**Finding the biaxial strain in the (0001) plane that gives Si3Ge (P3m1) the wanted mean nearest-neighbour distance**

The question here is at which biaxial strain in the (0001) plane the mean nearest-neighbour distance of Si3Ge (P3m1) reaches 2.354 Å, within 0.003 Å. Calculations with PBE in CP2K are used to answer it. Runs are possible at -2.4, -1.2, 0, +1.2 and +2.4 % and at no other setting.

A first run at 0 % gives 2.385 Å. With the result too high, the choice of the next setting follows from the fact that stretching a crystal usually moves its atoms apart. Running -1.2 % gives 2.370 Å.

The straight line through the last two points crosses the target at about -2.5 %. Running at -2.4 %, the closest available setting, gives 2.354 Å. The value falls within the tolerance of the target, which completes the search in three runs.